**Crystals of the CsCl type that contain gold screened by maximum zone-centre phonon frequency without LO shift**

Among 10 crystals of the CsCl type that contain gold, a crystal with a maximum zone-centre phonon frequency without LO shift of 151 cm⁻¹, within 8 cm⁻¹, was sought. Candidates were calculated one after another with PET-OMAD-S in UPET.

Values of the mean nearest-neighbour distance, taken from earlier calculations, were available for all candidates and are listed below.

```
candidate	mean nearest-neighbour distance (Å)
CsAu	3.602
LiAu	2.648
LuAu	3.021
ScAu	2.904
BeAu	2.537
RbAu	3.492
ZnAu	2.707
AuIr	2.720
YAu	3.072
MgAu	2.818
```

The choice of candidates followed earlier results for crystals of the CsCl type that contain gold, in which a larger mean nearest-neighbour distance mostly came with a lower maximum zone-centre phonon frequency without LO shift.

1. The first candidate was MgAu, with a maximum zone-centre phonon frequency without LO shift of 205 cm⁻¹.
2. A result that high called for a larger mean nearest-neighbour distance. The next candidate, LuAu, with a mean nearest-neighbour distance of 3.021 Å, gave 80 cm⁻¹.
3. From the last two results, a straight line gave a mean nearest-neighbour distance of roughly 2.906 Å for the target. ScAu, with 2.904 Å, was nearest among those left and gave 150 cm⁻¹.

This was the crystal that had been looked for, and the search ended.